Finding the biaxial strain in the (100) plane at which MgZnO2 (Pmma) reaches a target density

At which biaxial strain in the (100) plane does the density of MgZnO2 (Pmma) come to 4.440 g/cm³, within 0.009 g/cm³? Calculations with PBE+D3(BJ), run in CP2K 2026.2, are used to settle this. The available settings are -2, -1, 0, +1 and +2 %, and runs at any other setting are not possible.

The initial run is made at 0 % and returns 4.392 g/cm³. It is known that stretching a crystal usually lowers its density. With the value so far too low, the workflow continues on the side this indicates and calculates −1 %, which yields 4.439 g/cm³. This meets the target within the allowed tolerance, and the search ends with two runs in total.